The pressure is sought at which the mean nearest-neighbour distance of ReMo3S8 (P-6m2) comes to 2.398 Å, to within 0.001 Å. Runs use PBE+D3(BJ) with the unnamed plane-wave code. The answer is limited to the computed settings, which are 0, 1.5, 3 and 6 GPa.

Starting at 3 GPa, the run gives 2.389 Å. The value so far is too low. Since pressure usually brings the atoms closer together, the next run uses 0 GPa, which gives 2.398 Å. With this run the target of 2.398 Å is reached within the tolerance, after two runs in all.